We search among 11 crystals of space group R3m for a crystal with a density of 3.770 g/cm³, within 0.200 g/cm³. We calculate the density for one candidate at a time with PET-OMAD-S in UPET 0.3.1. The candidates and their known mean atomic mass are as follows.

<table>
<tr><th>candidate</th><th>mean atomic mass (u)</th></tr>
<tr><td>Si5Sn2</td><td>54</td></tr>
<tr><td>NaMoSO</td><td>42</td></tr>
<tr><td>HgSnAsN</td><td>102</td></tr>
<tr><td>Al4GaAs2P3</td><td>42</td></tr>
<tr><td>Cd6Hg2Se5S3</td><td>98</td></tr>
<tr><td>Zn2Hg3Te3Se2</td><td>127</td></tr>
<tr><td>ScZnInO4</td><td>41</td></tr>
<tr><td>InBAsP</td><td>58</td></tr>
<tr><td>Zn3Hg2TeS4</td><td>85</td></tr>
<tr><td>Ga5AsP4</td><td>55</td></tr>
<tr><td>HfSiGe4N8</td><td>44</td></tr>
</table>

For crystals of space group R3m, a higher mean atomic mass mostly goes with a higher density in earlier results. We use this trend to choose the next candidate.

Al4GaAs2P3 comes first, with a calculated density of 3.268 g/cm³. A higher mean atomic mass should raise the result, so we calculate Si5Sn2, with 54 u, and find 3.797 g/cm³. With this result inside the tolerance, the search identifies this crystal and concludes after two runs.